At what pressure does the volume per atom of SrZrAl2O6 (R32) come to 10.37 Å³, within a tolerance of 0.03 Å³? Calculations with PBE in VASP 6.6.1 are used to find out. Calculations for this entry are available only at 0, 3, 6 and 12 GPa.

A first calculation at 0 GPa returns 10.53 Å³. Given that pressure lowers the volume per atom, a result that is too high calls for a move toward 6 GPa. The run there gives 10.19 Å³.

Taking a straight line through the previous two runs, the target falls at about 2.8 GPa, and the closest setting that can be used, 3 GPa, produces 10.35 Å³. The value is close enough to the target of 10.37 Å³, which ends the search after three runs.